This section describes how I searched 8 crystals of space group P3m1 that contain nitrogen for a density of 8.43 g/cm³ (within 0.20 g/cm³), computing the density for each candidate in turn with SevenNet-0 in SevenNet 0.13.0.

The following table lists the mean atomic mass of each candidate, which was known before the search.

\begin{tabular}{lr}
\hline
candidate & mean atomic mass (u) \\
\hline
GaBN2 & 27 \\
ScGaN2 & 36 \\
ScAlN2 & 25 \\
YScInN3 & 48 \\
MgHfN2 & 58 \\
YScN2 & 40 \\
ZrHfMoN3 & 68 \\
ScInN2 & 47 \\
\hline
\end{tabular}

In earlier results for crystals of space group P3m1 that contain nitrogen, the ones whose mean atomic mass is higher mostly have a density that is higher. This trend, which I apply only within crystals of space group P3m1 that contain nitrogen, guided the choice.

The density of YScInN3, the first candidate, is 6.17 g/cm³. To raise the result, I turned to MgHfN2, which has a higher mean atomic mass of 58 u. Its result is 7.69 g/cm³. From a linear estimate based on the last two results, the target corresponds to a mean atomic mass near 63 u. The closest remaining candidate is ZrHfMoN3, with 68 u. Its result is 9.92 g/cm³. The closest value I obtained was 7.69 g/cm³, for MgHfN2. Taken together with the rule used to guide the search, the results so far place the mean atomic mass of the wanted crystal between 58 u and 68 u. Because none of the remaining untried candidates lies in that window, the search ends here without a match.